Using SevenNet-0+D3(BJ) in SevenNet, we calculate the substitution energy of 9 phosphorus-doped crystals that contain oxygen one at a time until one reaches 4.6 eV, within 0.1 eV. The following table gives the distance to the site's neighbours of every candidate, as found in earlier calculations.

```json
[
  {"candidate": "LiNbO2", "crystal structure": "P6_3/mmc", "defect": "P-doped, cell of 32 atoms", "mean distance to neighbours (Å)": 2.279},
  {"candidate": "ScTa2AlO8", "crystal structure": "Imm2", "defect": "P-doped, cell of 36 atoms", "mean distance to neighbours (Å)": 2.364},
  {"candidate": "La5YO9", "crystal structure": "Cm", "defect": "P-doped, cell of 30 atoms", "mean distance to neighbours (Å)": 2.802},
  {"candidate": "Mg6ZnCdO8", "crystal structure": "P4/mmm", "defect": "P-doped, cell of 32 atoms", "mean distance to neighbours (Å)": 2.526},
  {"candidate": "MgZn3O4", "crystal structure": "P3m1", "defect": "P-doped, cell of 32 atoms", "mean distance to neighbours (Å)": 2.237},
  {"candidate": "ZnCdSiO4", "crystal structure": "I2_12_12_1", "defect": "P-doped, cell of 28 atoms", "mean distance to neighbours (Å)": 2.219},
  {"candidate": "TiSi2O6", "crystal structure": "C2", "defect": "P-doped, cell of 36 atoms", "mean distance to neighbours (Å)": 2.255},
  {"candidate": "InGaZnO4", "crystal structure": "R3m", "defect": "P-doped, cell of 28 atoms", "mean distance to neighbours (Å)": 2.368},
  {"candidate": "HfZn2O4", "crystal structure": "spinel", "defect": "P-doped, cell of 28 atoms", "mean distance to neighbours (Å)": 2.406}
]
```

Earlier results for phosphorus-doped crystals that contain oxygen show that those with a larger distance to the site's neighbours mostly have a higher substitution energy, and we use this to guide the choice of the next candidate.

The search starts with P-doped TiSi2O6, for which the result is 5.7 eV. The result is too high, so we pick P-doped ZnCdSiO4, which has a smaller distance to the site's neighbours of 2.219 Å. Its calculation gives 4.5 eV. The search is thus finished after two runs, since this crystal is the one we set out to find.